Calculations with r2SCAN in the unnamed code are used to find the biaxial strain in the (100) plane at which the volume per atom of NiB (Cmcm) comes to 7.812 Å³, allowing a deviation of 0.010 Å³. Calculations can be performed only at the following settings: -2.4, -1.6, -0.8 and 0 %.

A first calculation at 0 % yields 7.898 Å³. The value obtained so far is too high. Since stretching a crystal usually gives it more volume, the next run is made at -1.6 %, which gives 7.784 Å³. The target lies between the results at -1.6 % and 0 %, so the next run is at -0.8 %, between the two. It gives 7.843 Å³. Between the adjacent settings -1.6 % and -0.8 % the result passes the target of 7.812 Å³, yet neither falls within the tolerance. Interpolating linearly gives about -1.22 % as the point where the target would be reached. Of the two, -1.6 % comes closest, at 7.784 Å³.

The following table gives all runs in the order in which they were made.

| strain (%) | volume per atom (Å³) |
|---|---|
| 0 | 7.898 |
| -1.6 | 7.784 |
| -0.8 | 7.843 |